There are 14 candidates, all crystals of space group I-42m that contain sulfur. The goal is a maximum zone-centre phonon frequency without LO shift of 373.21 cm⁻¹, with a tolerance of 8.00 cm⁻¹. Calculations use PET-OMat-S in UPET, one crystal at a time. Each candidate has a volume per atom from earlier calculations. These are listed below.

| candidate | volume per atom (Å³) |
|---|---|
| HfSn3S8 | 22.228 |
| Li2Cu2MoS4 | 18.345 |
| Mg2InCuS4 | 22.380 |
| NaAlHg2S4 | 25.047 |
| HfTi3S8 | 19.222 |
| AlAgHg2S4 | 24.198 |
| Li2Cu2SnS4 | 20.008 |
| Li2Cu2WS4 | 18.430 |
| ZnAu2SnS4 | 23.284 |
| Mg2AlCuS4 | 20.809 |
| LiAg2PS4 | 21.644 |
| Cu2ZnSnS4 | 20.325 |
| MgCu2SiS4 | 18.929 |
| InCd2CuS4 | 23.843 |

For crystals of space group I-42m that contain sulfur, volume per atom and maximum zone-centre phonon frequency without LO shift tend to move in opposite directions. Earlier results show a larger volume per atom mostly paired with a lower maximum zone-centre phonon frequency without LO shift. This steers the choice. The first candidate is InCd2CuS4. Its maximum zone-centre phonon frequency without LO shift comes out at 289.63 cm⁻¹. The result is too low. Next is Mg2AlCuS4, with a smaller volume per atom (20.809 Å³). It gives 410.69 cm⁻¹. Linear estimate for the volume per atom: about 21.748 Å³. Nearest remaining candidate: LiAg2PS4, at 21.644 Å³. Result: 479.41 cm⁻¹. The rule of thumb fails for LiAg2PS4. The result moved away from the target. The volume per atom is only a partial guide. Since the value is too high, I move to ZnAu2SnS4, whose volume per atom is larger at 23.284 Å³. The result is 288.31 cm⁻¹. By a linear estimate, the target lies near a volume per atom of 22.555 Å³. The next candidate is Mg2InCuS4 (22.380 Å³), the closest left. It gives 341.51 cm⁻¹. A straight line through the last two results puts the target at a volume per atom of about 21.841 Å³. Of the remaining candidates, HfSn3S8 comes nearest, at 22.228 Å³. It gives 368.29 cm⁻¹. This crystal fits the requirement. No further candidates are needed.